The strain along [001] under uniaxial stress is sought at which Fe3Co2Ni7 (Amm2) has a volume per atom of 11.287 Å³, to within 0.007 Å³. The volume per atom is calculated with MACE-MPA-0 using MACE 0.3.16. Calculations are available only at the following settings: -1, 0, +1 and +2 %.

At 0 %, the first run yields 11.194 Å³. It is known that stretching a crystal usually gives it more volume. As the value was too low, the search moved to +2 %, and the result was 11.291 Å³. The deviation from the target is within the tolerance. The search therefore ends. An interpolation between runs places exactly 11.287 Å³ at about +1.92 %.